# Selection from crystals of space group Ia-3 on the basis of formation energy

Among 8 crystals of space group Ia-3, the one with a formation energy of -0.6851 eV/atom, within 0.1000 eV/atom, was sought. The formation energy was calculated for one candidate at a time at the PBE level with VASP.

Below, the volume per atom known from earlier calculations is tabulated for each of the candidates.

| candidate | volume per atom (Å³) |
|---|---|
| Mg3As2 | 24.187 |
| Zn3P2 | 18.820 |
| La2O3 | 18.523 |
| Lu2O3 | 14.345 |
| Ga2O3 | 10.432 |
| In2S3 | 23.800 |
| In2Se3 | 27.795 |
| Sc2O3 | 12.179 |

Candidates were selected with the help of earlier results for crystals of space group Ia-3, which show that a larger volume per atom mostly coincides with a higher formation energy. The first candidate was In2Se3, for which a formation energy of -0.4440 eV/atom was obtained. Since the value exceeded the target, Mg3As2, with a smaller volume per atom of 24.187 Å³, was calculated next, yielding -0.6304 eV/atom. Since this result lies within the tolerance, the search was concluded with this crystal.